# Locating the biaxial strain in the (001) plane at which SrF2 (fluorite) reaches a target minimum optical phonon frequency

The question here is at which biaxial strain in the (001) plane the minimum optical phonon frequency of SrF2 (fluorite) reaches 232.04 cm⁻¹, within 0.70 cm⁻¹. We answer it with PBEsol calculations in VASP. We can run the calculation at -2.4, -1.6, -0.8 and 0 %, and at no other setting.

At 0 %, the first calculation gives 216.60 cm⁻¹. Since the first run, at the very edge of the range, fell short of the target, the search could only move one way. The run at -1.6 % followed and returned 226.99 cm⁻¹. Drawing a straight line through the last two results, we expect the target at about -2.38 %. The nearest setting we can use is -2.4 %, and it gives 231.57 cm⁻¹. That is close enough to the target of 232.04 cm⁻¹, and the search stops after three runs.